**Matching a required shear modulus among crystals of two elements**

Task: find which of 15 crystals of two elements has a shear modulus of 77.7 GPa, within 3.0 GPa. Shear modulus is calculated one candidate at a time with PET-OMat-S in UPET.

The volume per atom of each candidate is known from earlier calculations and is listed below.

```
candidate	structure	volume per atom (Å³)
Si2Ge	P3m1	21.40
CoSn	CsCl type	15.70
GaAs	wurtzite	23.81
TaAs	WC type	17.63
Co6Pd	C2/m	11.58
AlSb	wurtzite	30.24
Ni3Pd	P4/mmm	11.99
ZrZn3	Cu3Au type	16.87
Li2S	antifluorite	15.41
Pd3Ir2	Immm	14.88
Re3P	I-42m	14.21
NbSi2	P6/mmm	14.86
ZrAg	P4/nmm	20.27
Sc7V	P-6m2	23.18
CoNi5	C2/m	10.77
```

In earlier results for crystals of two elements, the volume per atom and the shear modulus mostly move in opposite directions. A candidate with a larger volume per atom is therefore expected to have a lower shear modulus.

First run: NbSi2, giving 35.1 GPa.

To raise the value, CoNi5 (volume per atom 10.77 Å³, so smaller) is tried: 98.0 GPa.

Estimating linearly, the target corresponds to a volume per atom of about 12.09 Å³. Ni3Pd, at 11.99 Å³, is run next and gives 76.3 GPa.

With this result inside the tolerance, this crystal is the answer. The search ends.